**Setting biaxial strain in the (001) plane to reach a chosen maximum zone-centre phonon frequency without LO shift in Na2FeO4 (Cmcm)**

For Na2FeO4 (Cmcm), the question is which biaxial strain in the (001) plane yields a maximum zone-centre phonon frequency without LO shift of 876.92 cm⁻¹, within 0.50 cm⁻¹. The answer is sought through PBE calculations performed with the unnamed plane-wave code. Calculations are available only at the following settings: -2.4, -1.6, -0.8 and 0 %.

Starting at 0 %, the value obtained is 873.51 cm⁻¹. An extreme setting was used for the first run, and the resulting value fell short of the target. The remaining settings all lie on one side of it. Of these, -1.6 % came next and gave 880.32 cm⁻¹. A linear estimate from the last two results places the target near -0.80 %. At -0.8 %, the closest setting available, the value is 877.00 cm⁻¹. This lies within the tolerance, and the search ends here.